## Candidates for a given formation energy among crystals of the WC type that contain copper

Among 8 crystals of the WC type that contain copper, a crystal with a formation energy of 0.2643 eV/atom, within 0.0050 eV/atom, is sought. Candidates are calculated one after the other with PBE in SIESTA.

For each candidate, the mean nearest-neighbour distance has been determined in earlier calculations. These values are collected in the table below.

\begin{tabular}{lr}
\hline
candidate & mean nearest-neighbour distance (Å) \\
\hline
HfCu & 2.82 \\
CoCu & 2.50 \\
CuRh & 2.66 \\
TaCu & 2.79 \\
NbCu & 2.76 \\
NiCu & 2.50 \\
CuIr & 2.67 \\
TiCu & 2.70 \\
\hline
\end{tabular}

Earlier results for crystals of the WC type that contain copper show that those with a larger mean nearest-neighbour distance mostly have a higher formation energy. This trend is used to guide the choice of candidates.

A first calculation was made for NiCu, giving 0.0350 eV/atom. The value is too low. The search moves to a larger mean nearest-neighbour distance. For TaCu, with 2.79 Å, the result is 0.2622 eV/atom. Since this crystal meets the target, it is taken as the result of the search, which required two runs.